# Volume per atom of FeCoNi2 (P4mm) and the strain along [001] under uniaxial stress required for a given value

Calculations with PBE in VASP are carried out at several values of the strain along [001] under uniaxial stress until the volume per atom of FeCoNi2 (P4mm) lies within 0.007 Å³ of 11.029 Å³. Runs can be performed only at -2, -1, 0, +1 and +2 %.

The first calculation, at 0 %, yields 11.097 Å³. The search has so far produced a value that is too high. Because stretching a crystal usually gives it more volume, it proceeds to −1 %, where the result is 11.063 Å³. A straight line through the last two runs reaches the target at about −2.0 %. The nearest available setting, −2 %, gives 11.033 Å³. This falls within the tolerance of the target, so the search ends.

Table of runs, in order of execution:

\begin{tabular}{lr}
\hline
strain (\%) & volume per atom (Å³) \\
\hline
0 & 11.097 \\
-1 & 11.063 \\
-2 & 11.033 \\
\hline
\end{tabular}